In this exercise we look for the thickness of a film with (001) faces at which Mg2ZnO3 (Immm) has a minimum direct gap of 1.966 eV, within 0.020 eV. The calculations are done with r2SCAN in the unnamed code. Before these calculations, the structures were relaxed with PBE, a different method. Runs are available only at 4.5, 9.1, 13.6 and 18.2 Å, and no intermediate settings may be used.

The first run, at 9.1 Å, gives 1.887 eV. We are below the target and do not yet know the direction to move in, so we calculate at 13.6 Å as well and get 1.978 eV. Since this is close enough to the target of 1.966 eV, no further runs are needed.